I was looking for one among 10 crystals that contain tin with a band gap of 3.5 eV, to within 0.1 eV. Each candidate was calculated in turn in Quantum ESPRESSO using LDA. All structures had been relaxed with PBEsol first, and the calculations here were done on those. I already had the mean atomic mass for all candidates:

```
candidate  structure  mean atomic mass (u)
Si5SnC4          R3m                  30.7
In3Sn           Pmmn                 115.8
Mg4ZrSnO8       P2/m                  31.1
SrSc2SnO6        R32                  39.2
SrTi2SnO6       P4mm                  39.8
GeSnTe2         C2/m                 111.6
NiCuAgSn       F-43m                  87.2
ZnCdSn2O6         R3                  51.1
InAu4Sn           C2                 170.2
GeSnO4          Cmmm                  42.6
```

Earlier results for crystals that contain tin showed that those with a higher mean atomic mass mostly had a smaller band gap, so I used that to guide the choice. I started with ZnCdSn2O6, which gave 1.2 eV. Since the value was too low, I went for Mg4ZrSnO8, with a lower mean atomic mass of 31.1 u. It came out at 3.5 eV. That was within the tolerance of the target, so this crystal was the one I was looking for.